# Setting the lattice parameter a of CoAg (R-3m) by adjusting the pressure

The aim is to find the pressure giving CoAg (R-3m) a lattice parameter a of 2.691 Å, accurate to 0.003 Å. Each run is a MACE-MPA-0 calculation in MACE. Any answer must be taken from the settings that can actually be run, which are 0, 3, 6, 9 and 12 GPa.

We start at 0 GPa, which gives 2.720 Å.

So far the result is too high, and we know that pressure usually shortens the lattice parameters. That points to 6 GPa as the next setting. It gives 2.692 Å. The result lies within the tolerance, which ends the search after two runs.